This page records a search among 14 crystals of space group C2 for a volume per atom of 17.9 Å³ (tolerance 0.8 Å³). Calculations were done one by one with PBE in VASP. I had the mean atomic mass for every candidate beforehand. Here it is:

```
candidate  mean atomic mass (u)
Al11Cu5                   38.41
Be3CdS4                   33.46
SeS                       55.52
GaInO2                    54.14
PdCl4                     49.64
MoSi7                     36.57
Be4Se3                    38.99
BeTe3                     97.95
Mg2Ti2O3                  27.48
HfSi2O6                   36.74
B4N3                      12.18
Al2Ga3As5                 63.77
Be3Te4                    76.78
Al5GaAs6                  54.51
```

In earlier results for crystals of space group C2, the volume per atom is mostly larger when the mean atomic mass is higher. This trend guides the choice.

I began with HfSi2O6 and got 16.1 Å³. Too low. I moved to Be4Se3, whose mean atomic mass is higher at 38.99 u, and got 18.2 Å³. This crystal fits the target within the tolerance, and I stopped the search after two runs.